Finding a crystal with a wanted minimum direct gap among crystals of space group Cm

We want to find, among 13 crystals of space group Cm, one with a minimum direct gap of 1.50 eV give or take 0.10 eV. Each candidate is calculated in turn using VASP with PBEsol. From earlier calculations, the volume per atom of every candidate is already known:

```
candidate     volume per atom (Å³)
Zr2HfSi2GeN8                  11.7
Al2Ga3InP6                    21.0
K4AgAuSbP                     30.2
Ge3SnS4                       20.4
Si5GeC6                       10.6
Al3B3P2N4                     10.7
GaInH6N2F6                     9.9
YAl3Ga2N6                     11.9
Y3Sc2AlN6                     12.4
Al3GaSb4                      29.2
Al4PN3                        12.6
Sc3Al4GaN8                    11.8
Lu2AlGaS5O                    19.4
```

Earlier results for crystals of space group Cm show that those with a larger volume per atom mostly have a smaller minimum direct gap. This guides which candidate to try next. First up is K4AgAuSbP. The calculation gives a minimum direct gap of 1.10 eV. The result is below the target. Next is Al2Ga3InP6, whose volume per atom is smaller at 21.0 Å³, and it comes out at 1.29 eV. Going by a straight line through the last two points, the target should sit at a volume per atom of about 10.8 Å³. The best match still available is Al3B3P2N4, with 10.7 Å³. Its result is 1.58 eV. The result lies within the tolerance, which makes this crystal the answer.